Here we want to know what strain along [0001] under uniaxial stress brings the minimum direct gap of AlGaInN3 (P3m1) to 0.89 eV, within a tolerance of 0.02 eV. Each step is a calculation with WC using FLEUR MaX-R8.1. As a preparation step, all crystal structures were relaxed with PBEsol. In this tutorial, the only settings we can run are -2.4, -1.2, 0, +1.2 and +2.4 %.

As a first run, we take 0 %. This gives 0.81 eV.

The value is too low. To learn which way to move, we need a second point, so we run at +2.4 % and get 0.63 eV.

Next, we draw a straight line through the last two points. It meets the target near −1.1 %, so we run at −1.2 %, the closest setting, and get 0.89 eV.

We are now within the tolerance, which ends the search after three runs.